# Matching a set surface energy: survey of films with (100) faces

This memo sets out a search among 16 films with (100) faces for a surface energy of 2.057 J/m² within 0.100 J/m², calculating one candidate at a time with PBEsol in Quantum ESPRESSO 7.5.

For each candidate, the mean nearest-neighbour distance from previous calculations is tabulated below.

```
candidate       crystal structure    film  mean nearest-neighbour distance (Å)
MnFe6(100)                   C2/m  13.1 Å                                2.397
InAgSe2(100)               P4/nmm   5.9 Å                                2.666
Sr2CN2Cl2(100)               C2/m   9.5 Å                                2.030
MnCoAs(100)                P4/nmm   3.6 Å                                2.396
K5Sr2As3(100)              I4/mmm  10.8 Å                                3.222
MnCuAs(100)                P4/nmm   3.5 Å                                2.431
TiSi(100)                    Cmmm   5.4 Å                                2.631
TaWN2(100)                 Pmn2_1   7.6 Å                                1.973
Hf6CN5(100)                  C2/m   6.8 Å                                2.195
CoRuSiGe(100)                P2_1   4.6 Å                                2.368
NiGe(100)                    Pnma  10.6 Å                                2.342
Ti4CN(100)                  I-4m2   4.2 Å                                2.057
Y2Sc3N5(100)                 C2/m  19.0 Å                                2.200
BaIF(100)                  P4/nmm  13.8 Å                                2.902
Sc3CoC4(100)                 Immm   5.1 Å                                1.815
ZrNiSi2(100)               Pmn2_1   7.7 Å                                2.408
```

In films with (100) faces, earlier calculations show the surface energy tending to be lower when the mean nearest-neighbour distance is larger. Candidates are chosen with this in mind.

The first candidate is MnCoAs(100), with a surface energy of 1.766 J/m².

The value falls short of the target. We therefore moved to Y2Sc3N5(100), whose mean nearest-neighbour distance is smaller at 2.200 Å, and obtained 2.848 J/m².

The straight line through the two latest results meets the target at a mean nearest-neighbour distance of about 2.343 Å. Among the remaining crystals NiGe(100), with 2.342 Å, is closest, and its result is 2.022 J/m².

This crystal fits the target, and the search stops here.